Calculations with PBEsol in VASP determine at which thickness of a film with (001) faces the mean nearest-neighbour distance of Nb (bcc) reaches 2.779 Å within 0.004 Å. Runs exist for 4.9, 9.8, 14.7 and 19.6 Å and for no other setting.

A first run at 19.6 Å gives 2.791 Å. The first run, at the limit of the available settings, gave too high a value. Only the settings on one side are left, and 9.8 Å is tried next: 2.759 Å. Between 9.8 Å and 19.6 Å the result must pass the target, so we run at 14.7 Å in between, obtaining 2.779 Å. The result matches the target of 2.779 Å within tolerance, and no further runs are needed.

The runs described above are summarized in the following table, in order of execution.

| thickness (Å) | mean nearest-neighbour distance (Å) |
|---|---|
| 19.6 | 2.791 |
| 9.8 | 2.759 |
| 14.7 | 2.779 |